Finding a crystal with a set elastic constant C11 among crystals of three elements

I have 12 crystals of three elements to choose from, and I want one with an elastic constant C11 of 421.73 GPa within 9.00 GPa. I compute the elastic constant C11 for one candidate at a time, with PET-OMat-S in UPET 0.3.1.

The table below gives the mean nearest-neighbour distance of each candidate, as known from earlier calculations.

| candidate | mean nearest-neighbour distance (Å) |
|---|---|
| Cu7Ag2Pd3 (P-4m2) | 2.638 |
| SrAl2Ag (P4/mmm) | 2.953 |
| NbAl2Ru (I-4m2) | 2.790 |
| Ga5As4P (R3m) | 2.456 |
| MgSiAs2 (P3m1) | 2.409 |
| Al2Co5Cu (P3m1) | 2.463 |
| Fe3PdN (Pm-3m) | 2.096 |
| CrWP2 (P3m1) | 2.380 |
| Fe3GeC (Pm-3m) | 2.016 |
| MnAuSi (half-Heusler) | 2.602 |
| AlCoNi (P3m1) | 2.487 |
| K2InTl (F-43m) | 3.565 |

For crystals of three elements, the elastic constant C11 is mostly lower where the mean nearest-neighbour distance is larger, according to earlier results. This guided my choice. Starting with Al2Co5Cu, I get 247.59 GPa for the elastic constant C11. Since the result is too low, I moved to Fe3PdN, whose mean nearest-neighbour distance is smaller at 2.096 Å. The result is 249.43 GPa. The value is too low. So the next pick is Fe3GeC, whose mean nearest-neighbour distance is smaller, at 2.016 Å. It gives 420.84 GPa. This crystal is the one that matches the target of 421.73 GPa, so the search is complete.